The aim of this search is to find the biaxial strain in the (111) plane at which the in-plane stress of WO3 (ReO3 type) reaches 4.72 GPa, within 0.50 GPa. The question is answered with PET-OMAD-S calculations in UPET. Runs can be carried out only at -1.6, -0.8, +0.8 and +1.6 %, so the answer has to be found among these settings.

As a starting point, a run at -0.8 % yields -2.34 GPa. So far the value is too low. Since more stretching needs more tensile stress, the next setting should lie on the side that corrects this, and +0.8 % was chosen. It gave 2.28 GPa.

By a linear estimate from the two most recent runs, the target lies at about +1.65 %. The calculation at the nearest available setting, +1.6 %, gives 4.53 GPa. The value now agrees with the target of 4.72 GPa within the tolerance, and the search is complete after three runs.